The task is to locate the pressure at which AgInTe2 (I-42d) reaches a volume per atom of 33.550 Å³, with a tolerance of 0.080 Å³. Calculations were done with HSE06 in the unnamed code. Runs are available only at 0, 0.5, 1, 1.5 and 2 GPa.

Run 1 was made at 1 GPa and gave 33.415 Å³. The value so far is too low. Since pressure lowers the volume per atom, the next run moves to 0.5 GPa, which gives 33.799 Å³. The search ends without a match. The target of 33.550 Å³ lies between the results for 0.5 GPa and 1 GPa, two neighbouring settings, but neither is within tolerance. The closest is 1 GPa, with 33.415 Å³. A straight line between the two results reaches the target at about 0.82 GPa.